The question here is at which biaxial strain in the (001) plane the density of Ti2N (rutile) reaches 4.90 g/cm³, within 0.01 g/cm³. It is answered with PBE calculations in SIESTA 5.4.2. For this question the available runs cover -1, -0.5, 0, +0.5 and +1 % only.

The search begins at 0 %, where the result is 4.86 g/cm³. Given that stretching a crystal usually lowers its density, a result that is too low calls for a move toward -0.5 %. The run there gives 4.90 g/cm³. The result lies within the allowed deviation from the target, so the search ends after two runs.